This memo describes a search for the biaxial strain in the (111) plane at which Ta (bcc) has a volume per atom of 17.275 Å³, with a tolerance of 0.010 Å³. The calculations use LDA in GPAW. Calculations are available only at the following settings: -0.5, 0, +0.5 and +1 %.

An initial run is made at +1 % and gives 17.349 Å³. The value so far is too high. Since stretching a crystal usually gives it more volume, the next run uses +0.5 %, which gives 17.270 Å³.

The result is close enough to the target, and the search stops after two runs. For reference, interpolation between the runs gives about +0.532 % as the setting for exactly 17.275 Å³.